# Which of the crystals of space group Imma has the wanted electronic permittivity: work so far

The question is which of 9 crystals of space group Imma has an electronic permittivity of 6.33, within 0.10. We calculate the electronic permittivity with PBEsol in VASP 6.6.1, one candidate at a time.

Previous calculations supply the minimum direct gap of each candidate. They are summarised in the following table.

```
candidate  minimum direct gap (eV)
MgAlGaO4                     3.897
Si2GeN4                      1.836
SrHfO3                       4.064
SrZrO3                       3.654
Ge2SiN4                      2.326
SrSnO3                       1.922
MgGaInO4                     2.189
SrTiO3                       1.915
YAlO3                        4.341
```

Earlier results for crystals of space group Imma show that those with a larger minimum direct gap mostly have a lower electronic permittivity. We use this to guide the choice of candidates.

1. A first run for YAlO3 yields 4.26.
2. This falls short of the target. A candidate with a smaller minimum direct gap is needed, and Ge2SiN4, with a minimum direct gap of 2.326 eV, gives 6.27.

This is within the tolerance, so this crystal is the one sought.